At which share of P replaced by Sb does the volume per atom of GaP (zinc blende) attain 26.63 Å³, within a tolerance of 0.40 Å³? This question is addressed by PET-MAD-S 1.6 calculations in UPET. The set of settings at which runs were possible comprises 0, 25, 50, 75 and 100 % and no others.

A first calculation is made at 25 %, giving 22.23 Å³.
The first value is below the target, and a single point cannot show the trend. A run at 0 % therefore follows, giving 20.22 Å³.
A linear estimate from the last two runs gives about 80 %. The nearest setting that can be used is 75 %, yielding 26.54 Å³.
The value thus meets the target of 26.63 Å³ within the stated tolerance, and the search ends here after three runs.

The runs described above are listed below in the order in which they were carried out.

| share replaced (%) | volume per atom (Å³) |
|---|---|
| 25 | 22.23 |
| 0 | 20.22 |
| 75 | 26.54 |